For Ga4In2Se3S3 (single layer), the strain along a shortest lattice vector under uniaxial stress is varied until the film height equals 4.89 Å within 0.01 Å. Each run uses PBEsol in GPAW. For this search, runs are limited to 0, +1.5, +3 and +6 %.

The first run, at 0 %, gives 4.97 Å.

Because the starting setting lies at the edge of the range and its result is too high, the remaining settings all lie on one side. Of these, +3 % is run next and yields 4.93 Å.

Fitting a straight line to the last two results puts the target near +6.0 %. The run is made at +6 %, the nearest available setting, and gives 4.89 Å.

This meets the target of 4.89 Å within the tolerance, and the search is complete after three runs.